Choosing among films with (100) faces by ionisation energy

In this exercise, the ionisation energy of 9 films with (100) faces is calculated one candidate at a time, using r2SCAN in the unnamed code, until one comes within 0.1 eV of 6.7 eV. The crystal structures had been relaxed with PBEsol before these calculations were carried out.

The following table gives the band gap for each candidate, as found in earlier calculations.

| candidate | crystal structure | film | band gap (eV) |
|---|---|---|---|
| AlB2PN2(100) | Imm2 | 5.1 Å | 0.99 |
| ScGa2InO6(100) | – | 13 Å, Sc at the surface | 3.06 |
| Al3Ga2Sb5(100) | C2 | 19.4 Å | 0.60 |
| PtSnTe4(100) | C2/m | 5.5 Å | 0.23 |
| In5Sb2P3(100) | I-4m2 | 8.7 Å | 0.93 |
| NbVO4(100) | Imm2 | 7.9 Å | 0.19 |
| PaSbP(100) | – | 9 Å, P at the surface | 0.20 |
| ZrSe2(100) | P2_1/c | 19.2 Å | 0.53 |
| CuBiS2(100) | Pnma | 15.4 Å | 0.35 |

Earlier results for films with (100) faces show that those with a larger band gap mostly have a higher ionisation energy, and we use this to guide the choice.

1. For Al3Ga2Sb5(100), the first candidate, the calculated ionisation energy is 4.7 eV.
2. Too low. A larger band gap should help, so ScGa2InO6(100) is next, with a band gap of 3.06 eV. It gives 6.7 eV.

That is within the tolerance, so the search ends here after two runs.